Which biaxial strain in its plane gives Tl4O3 (single layer) a mean nearest-neighbour distance of 2.3448 Å, within 0.0006 Å? Calculations with PBEsol in Quantum ESPRESSO will tell us. Our options for the calculation are -2, -1, 0, +1 and +2 %. Any answer has to be one of these.

Our first run is at 0 %, and it returns 2.3530 Å. That's too high, and from one run we can't tell which way to move, so the next run is at +1 %. It gives 2.3490 Å. If the change were linear, the target would be at about +2.0 %. Nearest to that is +2 %, and the run there gives 2.3446 Å. So we are within the tolerance of the target and can stop here.

Here are all the runs from above, listed in the order they were done.

| strain (%) | mean nearest-neighbour distance (Å) |
|---|---|
| 0 | 2.3530 |
| 1 | 2.3490 |
| 2 | 2.3446 |